Which strain along [001] under uniaxial stress gives SiGe3 (Pmn2_1) the mean nearest-neighbour distance we want?

For SiGe3 (Pmn2_1), which strain along [001] under uniaxial stress gives a mean nearest-neighbour distance of 2.4094 Å, within 0.0006 Å? I find out by running MACE-MPA-0 calculations in MACE. For this exercise, runs are possible at -0.75, 0, +0.75 and +1.5 % only.

I start at 0 % and get 2.4138 Å. The value so far is too high. Since stretching a crystal usually moves its atoms apart, I know which side to search on, and I try -0.75 % next. It gives 2.4097 Å. That is close enough to 2.4094 Å, and the search ends.